For Zr2HfN3 (C2/m), we are looking for the strain along [001] under uniaxial stress that gives a volume per atom of 11.718 Å³ within 0.008 Å³. Each run is an r2SCAN calculation in VASP 6.6.1. Only -3, -2, -1 and 0 % are open to us as settings for the runs.

We started at 0 % and got 11.883 Å³. Our current value is too high, and stretching a crystal usually gives it more volume. That tells us which side to search, so the next setting was -2 %, giving 11.774 Å³. The linear estimate from the two most recent runs is about -3.0 %, so we went to the nearest available setting, -3 %. That gives 11.721 Å³. This is close enough to the target of 11.718 Å³, and we stop after three runs.